A target volume per atom among crystals of space group I4_1/amd

The goal is to find, among 8 crystals of space group I4_1/amd, a crystal whose volume per atom is 25.685 Å³ to within 0.400 Å³. The volume per atom was computed with r2SCAN in VASP, candidate by candidate.

Here are the candidates with their known mean atomic mass:

| candidate | mean atomic mass (u) |
|---|---|
| AuBr | 138.4 |
| NaBiO2 | 66.0 |
| LiAg | 57.4 |
| HfGeO4 | 52.5 |
| AuF | 108.0 |
| Al2Ir | 82.1 |
| YVS4 | 44.7 |
| AuCl | 116.2 |

For crystals of space group I4_1/amd, earlier results suggest that those with a higher mean atomic mass mostly have a larger volume per atom too. That helps narrow down which candidate to try.

The first candidate is NaBiO2, and its volume per atom comes out at 14.683 Å³. Too low. Moving to a higher mean atomic mass, the next candidate is AuCl (116.2 u), which gives 25.729 Å³. This crystal fits 25.685 Å³, which means the search is over after two runs.